We look for the share of Cs replaced by Rb at which CsO (Immm) has a mean nearest-neighbour distance of 2.1410 Å, within 0.0020 Å, using PBEsol in Quantum ESPRESSO 7.5. Keep in mind that runs can be done only at 0, 25, 50, 75 and 100 %.

At 0 %, the first result is 2.1917 Å. Starting from an extreme setting gave a value that is too high. That leaves settings on one side only, and the next run, with 50 %, gives 2.1659 Å. A linear estimate from the last two runs puts the target near 98 %. We run at 100 %, the closest setting available, and get 2.1399 Å. At 100 %, the result of 2.1399 Å meets the target of 2.1410 Å, after three runs.

For reference, here are all the runs in the order they were carried out.

| share replaced (%) | mean nearest-neighbour distance (Å) |
|---|---|
| 0 | 2.1917 |
| 50 | 2.1659 |
| 100 | 2.1399 |